Find, with PET-OMat-S in UPET 0.3.1, the biaxial strain in the (001) plane that gives AgHgAsS3 (Cc) a density of 5.59 g/cm³ within 0.01 g/cm³. Runs are possible only at -1, -0.5, 0, +0.5 and +1 %.

First, at 0 %, the result is 5.62 g/cm³. The value is too high. Since stretching a crystal usually lowers its density, the next setting is +1 %, which gives 5.56 g/cm³. Drawing a straight line through the last two results gives roughly +0.50 %. The closest setting, +0.5 %, yields 5.59 g/cm³. This is within the tolerance of the target, so the search ends.

Here are the runs in the order they were carried out.

```
strain (%)  density (g/cm³)
0                      5.62
1                      5.56
0.5                    5.59
```